The density of GaP (zinc blende) is to reach 5.5 g/cm³, within 0.1 g/cm³, by choice of the share of P replaced by N. Runs use PBEsol in Quantum ESPRESSO. The available settings are limited to 0, 25, 50, 75 and 100 %.

The first run, at 25 %, gives 4.5 g/cm³. Too low, with no direction known from one run. A second run at 75 % yields 5.5 g/cm³. That is close enough to the target, so the search stops here.